The biaxial strain in the (001) plane needed for a given mean nearest-neighbour distance of GeSn3O8 (I-42m)

To find the biaxial strain in the (001) plane at which GeSn3O8 (I-42m) has a mean nearest-neighbour distance of 1.9155 Å within 0.0030 Å, runs at several settings are calculated with PET-MAD-S 1.6 in UPET. Calculations are available only at -2.4, -1.2, 0, +1.2 and +2.4 %.

The first run, at 0 %, gives 1.9280 Å. The value found up to this point is too high. Stretching a crystal usually moves its atoms apart, so the search moves to -1.2 %, where the result is 1.9140 Å. That is close enough to the target of 1.9155 Å, and the search stops here.